We search 10 crystals that contain lithium for one with a bulk modulus of 48.72 GPa (to within 4.00 GPa), calculating candidates one by one with LDA in SIESTA 5.4.2. Earlier calculations give the mean nearest-neighbour distance of each candidate, listed below.

| candidate | mean nearest-neighbour distance (Å) |
|---|---|
| Li2CuSn (F-43m) | 2.663 |
| Li2CdSi (Heusler) | 2.673 |
| Li2Se (antifluorite) | 2.548 |
| LiCdN (half-Heusler) | 2.274 |
| LiYTe2 (R-3m) | 2.977 |
| NaLi5Bi2 (P3m1) | 2.782 |
| LiGa2Ru (Heusler) | 2.575 |
| NaLiBr2 (P4/mmm) | 2.802 |
| Li3As (Fm-3m) | 2.606 |
| LiBiO3 (R-3c) | 1.933 |

Earlier results for crystals that contain lithium show that those with a larger mean nearest-neighbour distance mostly have a lower bulk modulus, which guides our choice among them. The first candidate is LiYTe2, with a bulk modulus of 39.90 GPa. Since the value falls short, we try NaLi5Bi2, whose mean nearest-neighbour distance is smaller at 2.782 Å. It gives 25.97 GPa. The result for NaLi5Bi2 moved away from the target, against the rule of thumb, so the mean nearest-neighbour distance is not all that counts. We continue the search. Since the value falls short, we try Li3As, whose mean nearest-neighbour distance is smaller at 2.606 Å. It gives 47.18 GPa. This crystal is the one we were looking for, and the search ends here after three runs.